# Finding the biaxial strain in the (001) plane for a target density in YAl2 (cubic Laves)

Calculations with PET-OMAD-S in UPET 0.3.1 are used to find a suitable biaxial strain in the (001) plane for YAl2 (cubic Laves). The target is a density of 3.958 g/cm³. The tolerance is 0.006 g/cm³. Only the settings 0, +0.5, +1 and +1.5 % are available for runs.

At 0 %, the first run gives 4.000 g/cm³.

The current value is too high. It is known that stretching a crystal usually lowers its density. The search therefore moves to +0.5 %, which gives 3.970 g/cm³.

The last step went in the right direction but not far enough. The next run goes further, to +1.5 %. It gives 3.908 g/cm³.

Since the target lies between the values at +0.5 % and +1.5 %, the search narrows to that range. The next setting is +1 %. It gives 3.939 g/cm³.

The target of 3.958 g/cm³ lies between the results for +0.5 % and +1 %. These two settings are neighbours in the available range. Neither result is within the tolerance. The closest is +0.5 %, with 3.970 g/cm³. A straight line between the two results reaches the target at about +0.69 %.